## The volume per atom as a search criterion across crystals of space group R-3m that contain sulfur

We look among 9 crystals of space group R-3m that contain sulfur for one with a volume per atom of 23.365 Å³, within 0.300 Å³. The volume per atom is calculated for one candidate at a time, with SevenNet-0 in SevenNet 0.13.0. The mean atomic mass is known for every candidate. It is listed below.

| candidate | mean atomic mass (u) |
|---|---|
| Zn2SeS | 60 |
| CaSnS2 | 56 |
| CaGeS2 | 44 |
| K2Al2SO3 | 27 |
| MnS | 43 |
| CaPbS2 | 78 |
| Zr3HfS8 | 59 |
| HgSbS2 | 97 |
| Pb4Se3S | 137 |

For crystals of space group R-3m that contain sulfur, mean atomic mass and volume per atom mostly rise together in earlier results. A higher mean atomic mass therefore suggests a larger volume per atom.

For Pb4Se3S, the first candidate, the volume per atom is 29.336 Å³. Since the value is too high, we try HgSbS2. Its mean atomic mass of 97 u is lower. The result is 23.283 Å³. The result is close enough to 23.365 Å³, so this is the crystal looked for.